## A target band gap sought within crystals of two elements

The aim is to identify, among 8 crystals of two elements, one whose band gap equals 6.3 eV within 0.1 eV. Each candidate is calculated separately in VASP using DD-PBE0. All structures used here were previously relaxed with r2SCAN+D3(BJ). For all candidates, the mean atomic mass is available in advance, as shown below.

```
candidate	structure	mean atomic mass (u)
SO2	Aea2	21
SeO2	Aea2	37
GaSe	R3m	74
GaS	P6_3/mmc	51
GaS	R3m	51
GeS2	P3_121	46
GeS2	CdI2 type	46
WSe2	P6_3/mmc	114
```

The search is guided by earlier results for crystals of two elements: in these, a higher mean atomic mass is mostly accompanied by a smaller band gap.

1. Calculated first, SeO2 gives a band gap of 3.2 eV.
2. Too low. The search turns to SO2, whose mean atomic mass of 21 u is lower, and finds 6.3 eV.

The result is within the tolerance, and the search ends with this crystal.